This search covers 12 crystals of three elements. The goal is an effective hole mass of 0.9 mₑ, within 0.1 mₑ. Candidates are calculated one at a time with HSE06+D3 in VASP. Previous calculations provide the band gap for all candidates. They are listed in the following table.

| candidate | band gap (eV) |
|---|---|
| AgCN (P6mm) | 3.357 |
| MgH6C2 (P2_1/c) | 4.880 |
| InSbS (C2/m) | 1.533 |
| InSbSe (Pm) | 1.415 |
| InSbS (Pm) | 1.484 |
| BaPb3O4 (Pm) | 2.915 |
| MoH3F3 (R3m) | 4.147 |
| AlSbCl6 (C2/m) | 4.558 |
| In2TeSe (P-3m1) | 0.968 |
| TeH27C17 (P-1) | 2.748 |
| La2Te2S (R-3m) | 1.699 |
| H6C8O (P2_1) | 3.668 |

Earlier data on crystals of three elements help here. In these, the effective hole mass is mostly larger where the band gap is larger. This tells us which candidate to try.

TeH27C17 is calculated first. Its effective hole mass is 1.7 mₑ.

The last result is too high. We therefore try La2Te2S, whose band gap of 1.699 eV is smaller. This gives 1.1 mₑ.

Draw a straight line through the last two points. It meets the target at a band gap of about 1.349 eV. We take InSbSe, with 1.415 eV, which gives 0.9 mₑ.

The search ends with InSbSe. Its value of 0.9 mₑ meets the target of 0.9 mₑ. It took three runs.